The task is to find which of 10 crystals of space group I-4m2 that contain arsenic has an estimated Vickers hardness of 3.3 GPa, within 0.1 GPa. The estimated Vickers hardness is calculated for one candidate at a time with PET-OMAD-S in UPET.

Earlier calculations give the following values of formation energy for the candidates.

| candidate | formation energy (eV/atom) |
|---|---|
| Al2GaSb2As | -0.200 |
| Ga3Sb2As | -0.168 |
| In3SbAs2 | -0.143 |
| In3Sb2As | -0.102 |
| Ga3As2P | -0.336 |
| Al2InAsN2 | -0.428 |
| Ga3AsP2 | -0.367 |
| Al2BAsP2 | -0.236 |
| AlGa2As3 | -0.348 |
| AlIn2AsN2 | -0.294 |

Earlier results for crystals of space group I-4m2 that contain arsenic show that those with a higher formation energy mostly have a lower estimated Vickers hardness. This guides the choice of candidates. Starting with AlGa2As3, the calculated estimated Vickers hardness is 5.5 GPa. This is above the target, so a crystal with a higher formation energy is taken next: Ga3Sb2As, with a formation energy of -0.168 eV/atom. It gives 4.5 GPa. The result is too high. The next candidate therefore has a higher formation energy: In3Sb2As, at -0.102 eV/atom, which gives 3.3 GPa. In3Sb2As meets the target with 3.3 GPa, after three runs.